# Screening films that contain gallium for a chosen value of the band gap

The task is to find, among 12 films that contain gallium, a crystal whose band gap is 0.88 eV to within 0.05 eV. Candidates are computed one by one with PBEsol in Quantum ESPRESSO 7.5. Earlier calculations give the following values of mean nearest-neighbour distance for the candidates.

| candidate | crystal structure | film | mean nearest-neighbour distance (Å) |
|---|---|---|---|
| GaAlN2(110) | P4/mmm | 18.6 Å | 2.058 |
| AlGa2N3(11-20) | P3m1 | 4.7 Å | 1.849 |
| GaInSbN(11-20) | P3m1 | 5.8 Å | 2.129 |
| GaIn2AsP2(11-20) | P3m1 | 8.2 Å | 2.455 |
| ZnGa4Ni(100) | C2/m | 10.0 Å | 2.413 |
| Ga2In2AsPN2(11-20) | – | 7 Å, P at the surface | 2.147 |
| AlGaAsN(11-20) | P3m1 | 7.0 Å | 2.013 |
| Y2AlGaN4(010) | Cm | 5.2 Å | 1.953 |
| GaSb(110) | zinc blende | 4.3 Å | 2.605 |
| TiGaSb(100) | Fdd2 | 3.9 Å | 2.606 |
| InGaZnO4(11-20) | R3m | 8.3 Å | 1.944 |
| Zr2GaSb(010) | Amm2 | 5.8 Å | 2.752 |

We choose with a rule drawn from earlier results for films that contain gallium: a larger mean nearest-neighbour distance mostly means a smaller band gap.

1. For the first candidate, GaIn2AsP2(11-20), the calculation gives 1.16 eV.
2. To bring the value down, we pick GaSb(110), whose mean nearest-neighbour distance of 2.605 Å is larger. This yields 0.91 eV.

So this crystal is the answer, matching 0.88 eV closely enough.